Using CP2K 2026.2 with LDA, we calculate the minimum direct gap of 12 crystals that contain aluminium one at a time until one comes within 0.100 eV of 1.435 eV. Before these calculations, all structures were relaxed with r2SCAN. The mean atomic mass is already known for each candidate and is listed below.

\begin{tabular}{lr}
\hline
candidate & mean atomic mass (u) \\
\hline
Al2B3P5 (R3m) & 24.1 \\
AlGa2Ag3O6 (C2/m) & 48.8 \\
Al2Ga3N5 (I-4m2) & 33.3 \\
Al3GaSb4 (Cc) & 79.7 \\
Al3In3Sb5As (Pmm2) & 92.4 \\
AlPO4 (P6\_422) & 20.3 \\
Al2GaInN4 (Cm) & 36.8 \\
Sc2AlBiO6 (P-6m2) & 42.2 \\
GaAlN2 (P-4m2) & 31.2 \\
Al3Ga2Sb5 (R3m) & 82.9 \\
Y7AlN8 (Cm) & 47.6 \\
ScAlN2 (P3m1) & 25.0 \\
\hline
\end{tabular}

Earlier results for crystals that contain aluminium show that those with a higher mean atomic mass mostly have a smaller minimum direct gap, which helps guide the choice here.

The search opens with AlPO4, and its minimum direct gap is 5.487 eV. Too high, so a higher mean atomic mass is called for. The next choice is Al3In3Sb5As, at 92.4 u, and it yields 0.235 eV. From a linear estimate based on the last two results, the target lies at a mean atomic mass of about 75.9 u. Among those left, Al3GaSb4 is nearest (79.7 u) and gives 0.674 eV. Since the result is below the target, the next candidate should have a lower mean atomic mass. We pick AlGa2Ag3O6 (48.8 u), which gives 1.063 eV. That is too low, so we turn to a crystal with a lower mean atomic mass: Sc2AlBiO6, whose mean atomic mass is 42.2 u. It gives 1.922 eV. A linear estimate through the two most recent results gives a mean atomic mass of about 45.9 u. Of the candidates still available, Y7AlN8 lies nearest at 47.6 u, and its result is 1.483 eV. With 1.483 eV, Y7AlN8 reaches the target of 1.435 eV, after six runs.